For Ge3SnSe4 (Pm), the strain along [010] under uniaxial stress is adjusted until the volume per atom comes to 24.555 Å³, within 0.009 Å³. The volume per atom is calculated with rev-vdW-DF2 in VASP. Runs are available only at -1.5, -0.75, 0, +0.75 and +1.5 %.

The first run, at 0 %, gives 24.533 Å³. The last result was too low. The next setting was chosen on the side indicated by a known effect. That effect is that stretching a crystal usually gives it more volume. With +1.5 %, the value is 24.606 Å³. A linear estimate from the last two runs puts the target near +0.45 %. The closest setting is +0.75 %, which gives 24.578 Å³. No available setting reaches 24.555 Å³ within the tolerance. The bracketing neighbours are 0 % and +0.75 %. The closest result is 24.533 Å³, from 0 %. A straight line through both results crosses the target at roughly +0.37 %.